For Pd3P (Pnma), the aim is a transverse strain of 0.31 %, within 0.06 %, and the quantity to be varied is the strain along [010] under uniaxial stress. The calculations were carried out at the r2SCAN level in VASP. Calculations are, however, available only at -1.6, -0.8, +0.8 and +1.6 %, so the answer must be drawn from these settings alone.

We begin at +1.6 %, which gives −0.54 %. +0.8 % is the setting taken next. The reasoning is straightforward: the value is at present too low, and a crystal that is stretched in one direction usually shrinks across it. At +0.8 % the calculation gives −0.28 %. Taking the last two results to lie on a straight line gives an estimate of about −1.02 %, and the run is made at the nearest available setting, −0.8 %. It gives 0.28 %. With the target met to within the tolerance, nothing further is required.